There are 10 crystals that contain germanium to choose from. We want one with an effective electron mass of 0.11 mₑ, give or take 0.02 mₑ. Each candidate is calculated in turn with PBE in SIESTA 5.4.2.

Earlier calculations supply one number per candidate: its band gap. The table gives these numbers.

| candidate | band gap (eV) |
|---|---|
| ZrGe5N8 (R-3m) | 0.3 |
| Hf2SiGeO8 (I-4m2) | 4.4 |
| BaGeO3 (P6_3mc) | 3.0 |
| GeSn2N4 (P2_1/m) | 0.3 |
| Hf3Si2GeN8 (Pm) | 2.1 |
| YInSiGeO7 (P1) | 2.9 |
| HfSiGeO6 (P2) | 4.2 |
| Sc2SiGeO7 (Cm) | 4.3 |
| Si4GeC5 (R3m) | 2.0 |
| Sc2GeTe2Se2 (Imm2) | 0.4 |

Among crystals that contain germanium, a larger band gap mostly goes with a larger effective electron mass, according to earlier results. The search uses this to pick the next candidate. First up is BaGeO3, with an effective electron mass of 0.36 mₑ. Too high. Hf3Si2GeN8 has a smaller band gap, namely 2.1 eV, so it comes next. It gives 0.43 mₑ. Against expectation, Hf3Si2GeN8 moved the value away from the target. The band gap is only part of the story. We keep looking. To bring the value down, we need a smaller band gap. Si4GeC5 has 2.0 eV and gives 0.39 mₑ. That is too high. So the next crystal should have a smaller band gap. We pick ZrGe5N8, with 0.3 eV. It gives 0.10 mₑ. So the search has found its crystal. It took four runs.